The question is at which pressure the lattice parameter a of BN (wurtzite) reaches 2.5371 Å, within 0.0020 Å. This can be answered with calculations using GFN1-xTB in tblite. Only the following settings can be run: 0, 4, 8 and 16 GPa.

The first run, at 0 GPa, gives 2.5463 Å. The value so far is too high. Since pressure usually shortens the lattice parameters, the next setting to try is 8 GPa, which gives 2.5293 Å. Drawing a straight line through the last two points puts the target near 4.3 GPa. I used 4 GPa, the closest available setting, and got 2.5376 Å. This result is close enough to 2.5371 Å, and the search ends after three runs.